**Finding the biaxial strain in the (0001) plane at which SiSe2 (CdI2 type) reaches a set volume per atom**

Calculations with rVV10 in Quantum ESPRESSO determine at which biaxial strain in the (0001) plane the volume per atom of SiSe2 (CdI2 type) reaches 22.918 Å³, to within 0.030 Å³. No setting other than 0, +0.75, +1.5 and +2.25 % can be run.

The search starts at 0 %, which gives 22.300 Å³. It is known that stretching a crystal usually gives it more volume. The value so far is too low, so the search continues with +1.5 %, which yields 22.730 Å³. A straight line through the last two runs reaches the target at about +2.16 %. The nearest available setting, +2.25 %, gives 22.928 Å³. This is within the tolerance, so the search ends.